## Target band gap of Ba2HfTiO6 (Pmm2) reached through the biaxial strain in the (001) plane

The biaxial strain in the (001) plane at which the band gap of Ba2HfTiO6 (Pmm2) reaches 2.40 eV, within 0.02 eV, is sought by calculations with PBE in GPAW 26.7.0. The crystal structures had been relaxed beforehand with r2SCAN. Calculations are available for -1.2, 0, +1.2 and +2.4 % only.

The first calculation, at 0 %, results in 2.37 eV. As the result is too low and its dependence on the setting is not yet known, +2.4 % is tried as a second point. It yields 2.25 eV. The direction was wrong, so the setting is changed to −1.2 %, on the opposite side. At −1.2 %, 2.45 eV is obtained. The target of 2.40 eV falls between the results for −1.2 % and 0 %, which are adjacent settings, yet neither result is within the tolerance. 0 % comes closest, at 2.37 eV. A straight line between the two results gives about −0.4 %.